Calculations with PET-OMAD-S, carried out in UPET 0.3.1 for one candidate after another, are used to find which of 11 crystals that contain silicon has a Debye temperature of 422 K within 20 K. Already available for all candidates is the mean atomic mass, listed in the following table.

| candidate | structure | mean atomic mass (u) |
|---|---|---|
| BaAlSiH | P3m1 | 48.4 |
| Pt8Si5Ge3 | Pm | 119.9 |
| SiSn3O8 | Immm | 42.7 |
| SiS2 | Cc | 30.7 |
| Si5Ge6Sn | Pm | 57.9 |
| Ru4Si3Sn | R3 | 75.9 |
| ZrSiO4 | Cmmm | 30.6 |
| RuSiO4 | I4_1md | 32.2 |
| BaLaSi4 | P2/m | 64.8 |
| PdPtSiGe | Pm | 100.6 |
| LuRu2Si2 | I4/mmm | 86.7 |

Previous results for crystals that contain silicon indicate that a higher mean atomic mass mostly comes with a lower Debye temperature. Candidates are chosen with this in mind. A first calculation, for LuRu2Si2, yields a Debye temperature of 356 K. Since the value falls short of the target, the search moves to Ru4Si3Sn, whose mean atomic mass of 75.9 u is lower. Its result is 428 K. The crystal sought is therefore this one, found within the tolerance of the target after two runs.